# Matching a wanted electron affinity across films with (010) faces

Which of 11 films with (010) faces has an electron affinity of 2.49 eV, within 0.10 eV? We calculate the electron affinity for one candidate at a time, with HSE06@PBE in GPAW. We take the structures as relaxed with PBEsol. We already know the band gap of every candidate from earlier calculations. Here they are.

```
candidate,crystal structure,film,band gap (eV)
Zn3SeS2(010),Imm2,11.6 Å,3.1
Al2GaAs3(010),Imm2,6.0 Å,0.9
Mg3Zn2O5(010),Immm,4.2 Å,4.0
ZnCd2SeS2(010),Imm2,18.2 Å,2.3
Al2AsP(010),Pmc2_1,20.4 Å,2.1
HfO2(010),P2_12_12,7.7 Å,3.5
AlGaPN(010),Cm,3.5 Å,3.6
Ge2SnTe3(010),Cm,6.4 Å,0.9
LiBeBO3(010),P-1,4.0 Å,6.0
BiSI(010),Pnma,6.2 Å,2.2
Y2HfSiO7(010),Cm,4.6 Å,4.7
```

The choice follows a trend from earlier results for films with (010) faces: a larger band gap mostly comes with a smaller electron affinity.

1. We start with Ge2SnTe3(010). The result is 3.92 eV.
2. We need a lower value, so we move to a larger band gap. Zn3SeS2(010) has 3.1 eV and gives 3.41 eV.
3. This is too high. So we pick a crystal with a larger band gap: Mg3Zn2O5(010), with 4.0 eV. It gives 2.50 eV.

This crystal fits the target of 2.49 eV. We end the search here.